**Finding the biaxial strain in the (0001) plane that gives GaAs (wurtzite) the wanted mean nearest-neighbour distance**

At which biaxial strain in the (0001) plane does the mean nearest-neighbour distance of GaAs (wurtzite) come to 2.496 Å, within 0.002 Å? We answer this with MACE-MPA-0 calculations in MACE. The settings we can compute are limited to -3, -1.5, 0, +1.5 and +3 %.

To begin with, we calculate at 0 % and get 2.486 Å. The value so far is too low. Since stretching a crystal usually moves its atoms apart, the next setting to try is +1.5 %, which gave 2.497 Å. That is inside the tolerance for a target of 2.496 Å, so we stop after two runs. An interpolation between the runs suggests that exactly 2.496 Å corresponds to about +1.36 %.